### Finding the thickness of a film with (100) faces that gives Si2CN4 (Aea2) the wanted ionisation energy

The question here is at which thickness of a film with (100) faces the ionisation energy of Si2CN4 (Aea2) reaches 6.578 eV, within 0.004 eV. Calculations with PBE in VASP 6.6.1 are used to answer it. Only the settings 5.5, 8.3, 11.1 and 13.8 Å can be used for the calculations.

We start at 5.5 Å, which gives 6.414 eV.

The starting setting sat at the edge of what is available, and the value it produced is too low. That leaves only settings on one side. Running 8.3 Å next gives 6.505 eV.

Going the same way, further than before, the run at 11.1 Å gives 6.568 eV.

The last step went the right way but not far enough, so the next run is at 13.8 Å, further on. It gives 6.578 eV.

That result is close enough to 6.578 eV, and the search stops.